For ScAl2GaO6 (R3), we ask which biaxial strain in the (0001) plane gives a minimum direct gap of 5.018 eV, with a tolerance of 0.020 eV, and answer it with PBEsol runs in Quantum ESPRESSO. Runs can be performed at -2.25, -1.5, -0.75 and 0 %, but not at any intermediate setting.

A first run at 0 % gives 4.773 eV. A value that is too low at an end setting leaves only one direction open. Moving that way, we try −0.75 % next and find 4.913 eV. Drawing a straight line through the latest two points puts the target near −1.31 %. At −1.5 %, the closest setting, the result is 5.005 eV. This matches the target of 5.018 eV within the tolerance, so the search ends.